## Which of the crystals of space group P3m1 has the Debye temperature we want

Let's search 12 crystals of space group P3m1 for one whose Debye temperature comes to 438.7 K, within 30.0 K, calculating one candidate at a time with PET-MAD-S 1.6 in UPET.

The table below lists the mean nearest-neighbour distance of each candidate, known from earlier calculations.

| candidate | mean nearest-neighbour distance (Å) |
|---|---|
| ScIn5N6 | 2.1450 |
| Y3Sc2InN6 | 2.3508 |
| Zn2TeS | 2.4186 |
| Cd8Te4SeS3 | 2.6358 |
| InCuAgAu | 2.7443 |
| NbSi2C3 | 1.9288 |
| Zn2CdHgS4 | 2.4097 |
| B4PN3 | 1.6051 |
| CdSiBi2 | 2.7346 |
| MgHg2Te2Se | 2.7195 |
| AlGa2Sb3 | 2.6613 |
| HgGeBi2 | 2.7940 |

Earlier results for crystals of space group P3m1 show that those with a larger mean nearest-neighbour distance mostly have a lower Debye temperature, so we use that to choose.

First up is MgHg2Te2Se, at 124.5 K.

This undershoots. The search turns to Zn2CdHgS4, whose mean nearest-neighbour distance is smaller at 2.4097 Å. The result is 236.2 K.

If the change between the last two results were linear, the target would sit at a mean nearest-neighbour distance of about 1.8481 Å. Among those left, NbSi2C3 is closest at 1.9288 Å. It gives 738.9 K.

A straight line through the last two results puts the target at a mean nearest-neighbour distance of about 2.2160 Å. Of the candidates left, ScIn5N6 is nearest, at 2.1450 Å, and gives 388.7 K.

Between 1.9288 Å and 2.1450 Å: that's the mean nearest-neighbour distance the wanted crystal should have, judging by the results and the rule we followed. Unfortunately, none of the untried candidates has a mean nearest-neighbour distance in that interval, so there's nothing left to pick. Of the four runs we made, the one that got nearest was for ScIn5N6, at 388.7 K.